Picking one of the crystals that contain barium by its Young's modulus

This search covers 8 crystals that contain barium. The aim is a Young's modulus of 30 GPa, within 4 GPa, calculated with MACE-MPA-0 in MACE, one crystal after another. For each candidate, the mean nearest-neighbour distance is already known from earlier calculations. The table collects these values.

| candidate | structure | mean nearest-neighbour distance (Å) |
|---|---|---|
| Ba3SrSb2 | Immm | 3.564 |
| Ba3FeN3 | P6_3/m | 2.200 |
| Ba3Nb2SnO9 | P4/mmm | 2.253 |
| BaZrAl2O6 | P2_1/c | 1.890 |
| Ba4Se3S | Pm-3m | 3.311 |
| BaCuRuAs2 | I-4m2 | 2.649 |
| BaGeO3 | R-3m | 2.126 |
| Ba3SnO | Pm-3m | 2.974 |

For crystals that contain barium, earlier results link a larger mean nearest-neighbour distance to a lower Young's modulus in most cases. That guides which candidate comes next. First candidate: Ba3FeN3. Its Young's modulus comes out at 59 GPa. We need a lower value and turn to BaCuRuAs2, with a larger mean nearest-neighbour distance of 2.649 Å. It returns 69 GPa. BaCuRuAs2 goes the wrong way despite its mean nearest-neighbour distance. The mean nearest-neighbour distance alone does not decide the outcome, and the search goes on. We need a lower value and turn to Ba4Se3S, with a larger mean nearest-neighbour distance of 3.311 Å. It returns 60 GPa. Above target, so a larger mean nearest-neighbour distance is next: Ba3SrSb2 (3.564 Å) gives 32 GPa. That matches 30 GPa, and the search ends with this crystal after four runs.